The effective electron mass across crystals that contain sulfur and a match to the target

The question was which of these 8 crystals that contain sulfur reaches an effective electron mass of 3.1 mₑ, give or take 0.1 mₑ. I worked through them one by one with GLLB-SC in GPAW 26.7.0. All structures had been relaxed with HSE06+D3 first, and I used them as they were.

Earlier calculations give the minimum direct gap for each candidate, as follows:

| candidate | structure | minimum direct gap (eV) |
|---|---|---|
| CS2 | rutile | 4.777 |
| MoS2 | P6_3/mmc | 2.148 |
| TiS3 | P2_1/m | 0.722 |
| SO2 | Aea2 | 5.354 |
| HfS3 | P2_1/m | 2.084 |
| PtS2 | CdI2 type | 1.327 |
| CS2 | P4_2/mnm | 4.777 |
| SnS2 | CdI2 type | 3.184 |

Earlier results for crystals that contain sulfur show that those with a larger minimum direct gap mostly have a larger effective electron mass, so I used that to guide my choice.

I started with SnS2, whose effective electron mass came out at 0.5 mₑ. Too low. Next I took SO2, whose minimum direct gap is larger (5.354 eV), and got 3.1 mₑ. That makes this the crystal I was after, matching 3.1 mₑ closely enough.